## The biaxial strain in the (010) plane needed for a given mean nearest-neighbour distance of Si2N2O (Cmc2_1)

The question here is at which biaxial strain in the (010) plane the mean nearest-neighbour distance of Si2N2O (Cmc2_1) reaches 1.6564 Å, within 0.0010 Å. Calculations with PET-OMat-S in UPET answer it. Keep in mind that we can only run the calculations at -4.5, -3, -1.5 and 0 %, so the answer has to be one of those settings.

Starting at -3 %, the value is 1.6612 Å. The current result is too high, and stretching a crystal usually moves its atoms apart. Putting those two together, the next setting to try was -4.5 %. It gave 1.6565 Å. Since this is within the tolerance, the search is finished, with two runs in total.